### Selection from crystals with the zinc-blende structure by density

A crystal with a density of 6.00 g/cm³, within 0.20 g/cm³, was sought among 10 crystals with the zinc-blende structure. The density was calculated for one candidate after another with rev-vdW-DF2 in Quantum ESPRESSO.

The mean atomic mass is already known for every candidate and is listed below:

```
candidate  mean atomic mass (u)
PbSe                      143.1
BN                         12.4
HS                         16.5
YCl                        62.2
SnSe                       98.8
PbO                       111.6
BAs                        42.9
GeTe                      100.1
HgF                       109.8
ScN                        29.5
```

Earlier results for crystals with the zinc-blende structure show that those with a higher mean atomic mass mostly have a higher density, and this was used to guide the choice of candidates.

1. The first candidate taken was HS, and its density came out as 2.58 g/cm³.
2. Too low, so the search moved to a higher mean atomic mass, choosing SnSe at 98.8 u. It gave 4.32 g/cm³.
3. To bring the result up, PbSe was taken next, as its mean atomic mass of 143.1 u is higher. It gave 5.93 g/cm³.

The target of 6.00 g/cm³ is met within the tolerance, so this crystal is the one that was sought.